Which of 10 crystals that contain tungsten had an elastic constant C13 of 156.76 GPa, within 7.00 GPa? To find out, we calculated the elastic constant C13 of one candidate at a time, using CHGNet 0.3.0 in the chgnet package. The mean nearest-neighbour distance of each candidate was already known from earlier calculations. We listed these values in the table below.

| candidate | structure | mean nearest-neighbour distance (Å) |
|---|---|---|
| WC | WC type | 2.214 |
| Ti3WPb3O12 | R3 | 1.917 |
| W3Mo | P4/mmm | 2.757 |
| WP | WC type | 2.461 |
| WSi2 | P6_222 | 2.558 |
| WMoO6 | P4/mmm | 1.925 |
| WSi3Pb3O12 | R3 | 1.795 |
| WSi2 | P6_422 | 2.559 |
| WN | wurtzite | 2.041 |
| WO3 | P4/nmm | 1.883 |

From earlier results we knew that, for crystals that contain tungsten, the elastic constant C13 mostly rose with the mean nearest-neighbour distance. So when we needed a higher elastic constant C13, we looked at candidates with a larger mean nearest-neighbour distance.

1. The first candidate was WSi3Pb3O12, and its elastic constant C13 came out as 38.10 GPa.
2. This was too low, so next we chose a crystal with a larger mean nearest-neighbour distance: WP, whose mean nearest-neighbour distance is 2.461 Å. It gave 206.29 GPa.
3. Using a linear estimate from the last two results, we expected the target at a mean nearest-neighbour distance of about 2.265 Å. Among the remaining candidates, WC was nearest, at 2.214 Å. It gave 159.28 GPa.

The value lay within the tolerance, so this crystal was the one, and the search was complete after three runs.